At which biaxial strain in the (0001) plane does the minimum optical phonon frequency of Al2O3 (R-3c) reach 289 cm⁻¹, within 1 cm⁻¹? We answer this with PBE calculations in the unnamed plane-wave code. Runs are only possible at the settings -1.5, -0.75, 0, +0.75 and +1.5 %.

The first run, at 0 %, gives 285 cm⁻¹. The result lies below the target. To find the direction, a second run at +0.75 % follows, giving 280 cm⁻¹. From a linear estimate the target lies at about -0.60 %. Running at the nearest setting, -0.75 %, yields 289 cm⁻¹. This matches the target of 289 cm⁻¹ within tolerance. The search stops after three runs.

The runs discussed on this page are summarised in the table below, in the order they were made.

| strain (%) | min. optical phonon at Γ (cm⁻¹) |
|---|---|
| 0 | 285 |
| 0.75 | 280 |
| -0.75 | 289 |